For ZrTi3Nb2N6 (P3m1), we look for the pressure giving a lattice parameter c of 15.0465 Å, accepting results within 0.0080 Å. The calculations use r2SCAN in VASP 6.6.1. Runs are possible at 0, 4, 8 and 12 GPa and at no other setting.

The first run, at 0 GPa, gives 15.2157 Å. At this point the result is too high. It is known that pressure usually shortens the lattice parameters, so the search moves to 4 GPa, obtaining 15.1554 Å.

The last two runs, joined by a straight line, point to about 11.2 GPa. Running at the nearest available setting, 12 GPa, gives 15.0460 Å. That is within the tolerance of the target value, and no further runs are needed.